Finding the biaxial strain in the (001) plane that gives Ni5S8 (C2/m) the wanted volume per atom

We want to find the biaxial strain in the (001) plane at which Ni5S8 (C2/m) has a volume per atom of 16.06 Å³, give or take 0.04 Å³. To find it, we run MACE-MPA-0 in MACE 0.3.16. Runs exist for -2, -1, 0, +1 and +2 %. Those are the only settings we can pick from.

At 0 %, the first calculation comes out at 15.86 Å³. The current value is too low. It is known that stretching a crystal usually gives it more volume. Following that, the next setting is +2 %, with a result of 16.24 Å³. Using a straight line through the two latest runs, we'd expect the target at about +1.1 %. We run the nearest setting, +1 %, and get 16.05 Å³. This result is within the tolerance, which ends the search.